Target for Al6Co2Ni3Cu (Cm): a volume per atom of 12.054 Å³, within 0.010 Å³. I vary the strain along [001] under uniaxial stress and calculate each setting with PBE in VASP 6.6.1. I can only run the calculations at -4.5, -3, -1.5 and 0 %.

I start at 0 %, which gives 12.138 Å³.

The value so far is too high. Since stretching a crystal usually gives it more volume, I moved to -1.5 %, which gives 12.060 Å³.

Close enough to 12.054 Å³. I stop the search after two runs.